Which biaxial strain in the (001) plane gives K2BrCl (P4/mmm) a minimum direct gap of 4.639 eV, within 0.007 eV? We answer this with PBE+D4 calculations in CP2K 2026.2. The answer has to come from a fixed set of settings, because runs are possible only at -1, 0, +1 and +2 %.

The first run, at 0 %, gives 4.682 eV.

That is too high, and one run does not show which way to go, so we try +1 %. It gives 4.636 eV.

We are now within the tolerance, so no further run is needed. The search takes two runs in total.